The aim is to find, among 10 films that contain gallium, one with an ionisation energy of 5.839 eV within 0.040 eV. Candidates are calculated one by one using r2SCAN in the unnamed plane-wave code. The band gap of each candidate is known from earlier calculations and is listed below.

| candidate | crystal structure | film | band gap (eV) |
|---|---|---|---|
| GaIn4Sb3As2(010) | Cm | 8.9 Å | 1.1 |
| Al4GaSb5(100) | Imm2 | 4.3 Å | 1.7 |
| Ga4SbAsP2(11-20) | R3m | 10.2 Å | 0.9 |
| Ga2Ag2TeS3(110) | – | 8 Å, Te at the surface | 2.1 |
| AlGaInP3(010) | Imm2 | 4.0 Å | 2.1 |
| Al2Ga3Sb4As(100) | Imm2 | 8.6 Å | 0.8 |
| Li5Ga5Te8Se2(11-20) | – | 11 Å, Se at the surface | 1.1 |
| GaAlAs2(11-20) | P3m1 | 4.0 Å | 2.2 |
| AlGaTeO6(100) | P-42_1m | 9.1 Å | 1.8 |
| Ga2InAs2P(11-20) | P3m1 | 10.3 Å | 1.2 |

The search draws on a trend seen in earlier results for films that contain gallium, where a larger band gap mostly comes with a higher ionisation energy.

1. The first candidate is Li5Ga5Te8Se2(11-20), with a calculated ionisation energy of 5.424 eV.
2. The last result is short of the target, so the search moves to Ga2InAs2P(11-20), which has a larger band gap (1.2 eV). It returns 5.220 eV.
3. This goes against expectation: Ga2InAs2P(11-20) brings the value further from the target, so factors other than the band gap play a part. The search proceeds. As the value falls short of the target, a crystal with a larger band gap is chosen next. This is Al4GaSb5(100), at 1.7 eV, and the result is 5.316 eV.
4. As the value falls short of the target, a crystal with a larger band gap is chosen next. This is Ga2Ag2TeS3(110), at 2.1 eV, and the result is 5.805 eV.

This is the crystal the search was looking for, so it ends here.